The task: among 11 crystals that contain lanthanum, find one with a density of states near the Fermi level of 1.111 states/eV per atom, within 0.020 states/eV per atom. Each candidate is calculated in turn with r2SCAN in VASP 6.6.1. The structures were relaxed beforehand with PBEsol, a different method.

Each candidate comes with a known mean atomic mass:

| candidate | structure | mean atomic mass (u) |
|---|---|---|
| La2BiSb | R-3m | 152 |
| La2AlRuO6 | R-3 | 50 |
| LaMn2Ag3 | P6/mmm | 95 |
| LaGdSi4 | I-4m2 | 68 |
| LaIn3Si2 | P6/mmm | 90 |
| LaPd | Cmcm | 123 |
| LaCu5 | P6/mmm | 76 |
| La3Au | P6_3/mmc | 153 |
| KLaSn2S6 | P4/mmm | 61 |
| LaAl3Cu | I4mm | 57 |
| KLaZrRuO6 | F-43m | 47 |

A rule from earlier results applies to crystals that contain lanthanum. Those with a higher mean atomic mass mostly have a higher density of states near the Fermi level. So the mean atomic mass guides the choice. The search begins with KLaSn2S6. It gives 0.150 states/eV per atom. The value is below the target. Next is La3Au, with a higher mean atomic mass of 153 u. It gives 1.102 states/eV per atom. Close enough. This is the crystal with a result near 1.111 states/eV per atom, and no more candidates are needed.